I tried to determine the biaxial strain in the (100) plane at which Ba2HfTiO6 (P4/mmm) reaches a mean nearest-neighbour distance of 2.1488 Å, allowing a deviation of 0.0010 Å. All runs were done with PBEsol in the unnamed plane-wave code. Only -1.6, -0.8, 0, +0.8 and +1.6 % could be used as settings in my runs.

My first run, at 0 %, gave 2.1706 Å.

Because stretching a crystal usually moves its atoms apart, and my value was too high, I tried −1.6 % next and obtained 2.1489 Å. Because this result is within the tolerance of the target, I did not need any further runs.